**The band gap of HfTiPb2O6 (Fm-3m) as a function of biaxial strain in the (001) plane**

We want to find the biaxial strain in the (001) plane at which the band gap of HfTiPb2O6 (Fm-3m) comes to 2.695 eV, to within 0.008 eV, and use r2SCAN calculations in VASP 6.6.1 for this purpose. It is worth keeping in mind that the runs are limited to a fixed set of settings, namely 0, +0.75, +1.5 and +2.25 %.

At 0 %, the starting point, the result is 2.807 eV. Since the first run, made at the end of the range, gave a value that was too high, every setting that could lower it lies on the same side. We take +0.75 % next and find 2.747 eV. A straight line through the last two runs reaches the target at about +1.40 %. The nearest setting available is +1.5 %, which gives 2.692 eV. Since this lies within the tolerance, no further runs are needed. In total the search took three runs.

All of the runs discussed so far are collected in the following table in the order they were carried out.

```
strain (%)  band gap (eV)
0                   2.807
0.75                2.747
1.5                 2.692
```